# Finding a target band gap among crystals of space group P3m1

The runs below search 9 crystals of space group P3m1 for one whose band gap is 2.3 eV, allowing 0.1 eV either way. Each run covers one candidate and uses HSE06+D3(BJ) in the unnamed plane-wave code. Structural relaxation was done beforehand with PBE, and the values here were calculated on those structures. For every candidate, the mean atomic mass is already known. It is given in the following table.

| candidate | mean atomic mass (u) |
|---|---|
| Al3As2P | 43.63 |
| Ti2Si3C5 | 24.00 |
| Nb3VC2 | 58.95 |
| In2SbP | 95.59 |
| GaIn2As2P | 80.03 |
| Si4GeC5 | 24.50 |
| Si4SnC5 | 29.11 |
| Hf2Si3C5 | 50.13 |
| GaIn2As2N | 77.20 |

Among crystals of space group P3m1, earlier results suggest that the band gap mostly falls as the mean atomic mass rises. The search uses this to choose the next candidate.

For the first candidate, GaIn2As2P, the calculation gives 0.3 eV. The last result is too low, so a crystal with a lower mean atomic mass is next: Si4GeC5, whose mean atomic mass is 24.50 u. It gives 2.3 eV. This crystal fits the search, and no further candidates are needed.